Calculations with revPBE in SIESTA are used to locate the pressure at which the density of Pd2Ge (P6_3/mmc) equals 10.41 g/cm³ to within 0.04 g/cm³. Runs are available only at 0, 3, 6 and 12 GPa.

The search starts at 0 GPa, where the value is 10.02 g/cm³. Because pressure raises the density, a value that is too low calls for a move toward 6 GPa. That run gives 10.42 g/cm³.

This meets the target of 10.41 g/cm³ within the allowed deviation. No further runs are needed. The exact target of 10.41 g/cm³ would lie near 5.85 GPa, judging by interpolation between runs.